We searched for the biaxial strain in the (0001) plane that brought the mean nearest-neighbour distance of AlN (wurtzite) to 1.893 Å, within 0.001 Å, using PBE+D4 calculations in VASP 6.6.1. Runs were limited to -1, -0.5, 0, +0.5 and +1 %, and the answer was sought among these settings only.

We started at 0 %, which gave 1.887 Å. The next setting followed from physics: stretching a crystal usually moves its atoms apart. As the value was too low, we ran +1 %, which gave 1.898 Å.

A straight line through the last two runs reached the target at about +0.55 %. The nearest available setting was +0.5 %, which gave 1.893 Å. This met the requirement, and no further runs were made.